Among 8 crystals of space group I-4, a crystal is sought with a formation energy of -0.555 eV/atom, within a tolerance of 0.010 eV/atom. The formation energy of each candidate is calculated in turn with PBEsol, using VASP. The candidates, together with their volumes per atom from earlier calculations, are listed below.

| candidate | volume per atom (Å³) |
|---|---|
| GaInCdSiAs4 | 24.523 |
| Cu2GePbS4 | 21.212 |
| Cd4TeSeS2 | 27.775 |
| VGaCu2Se4 | 21.384 |
| AlInAg2Se4 | 25.656 |
| YV2AlO8 | 10.402 |
| LiAgB2S4 | 15.108 |
| ZnHgSiS4 | 21.171 |

The choice is guided by a trend in earlier results for crystals of space group I-4: those with a larger volume per atom mostly show a higher formation energy.

The search begins with LiAgB2S4, whose formation energy is calculated to be -0.573 eV/atom. This result is too low, so a crystal with a larger volume per atom is taken next: ZnHgSiS4, with a volume per atom of 21.171 Å³. It gives -0.556 eV/atom. This identifies the crystal sought, and the search concludes after two runs.